Search over biaxial strain in the (001) plane for a chosen volume per atom in HfTa2NbC4 (Cm)

At which biaxial strain in the (001) plane does the volume per atom of HfTa2NbC4 (Cm) come to 10.691 Å³, within 0.020 Å³? Calculations with LDA in SIESTA 5.4.2 are used to answer this. Calculations are available only at the following settings: -2.25, -1.5, -0.75 and 0 %.

The first run, at 0 %, gives 11.053 Å³. It is known that stretching a crystal usually gives it more volume. With the current value too high, the next run therefore uses -0.75 % and returns 10.932 Å³. The last two runs, joined by a straight line, point to about -2.24 %. The nearest setting that can be used is -2.25 %, giving 10.694 Å³. This is within the tolerance, and the search ends after three runs.